Exercise: which of 10 crystals that contain indium has an effective electron mass of 0.404 mₑ, within 0.010 mₑ? The effective electron mass is calculated with r2SCAN+rVV10 in VASP, one candidate at a time. The crystal structures were relaxed beforehand with PBEsol. From earlier calculations, each candidate has a known band gap. The table gives them.

| candidate | structure | band gap (eV) |
|---|---|---|
| GaInCdTe4 | I-4 | 1.395 |
| In2S3 | Cc | 2.056 |
| AlInP2 | P3m1 | 1.757 |
| Ga3InP4 | R3m | 1.453 |
| GaInB2N4 | P3m1 | 0.834 |
| RbInTe2 | I4/mcm | 1.387 |
| RbInH4 | I-4m2 | 3.846 |
| ScInN2 | P3m1 | 1.579 |
| YSc2In2N5 | Cm | 1.613 |
| AgInTe2 | I-42d | 0.525 |

Among crystals that contain indium, a larger band gap mostly goes with a larger effective electron mass. This is known from earlier results, and it guides our choice.

First we calculate AgInTe2. This gives 0.057 mₑ.

The value falls short of the target. Next is In2S3, with a larger band gap, namely 2.056 eV. The calculation gives 0.220 mₑ.

By a linear estimate, the target needs a band gap of about 3.784 eV. The nearest crystal left is RbInH4, with 3.846 eV. Its value is 0.405 mₑ.

This crystal meets the target of 0.404 mₑ. We stop after three runs.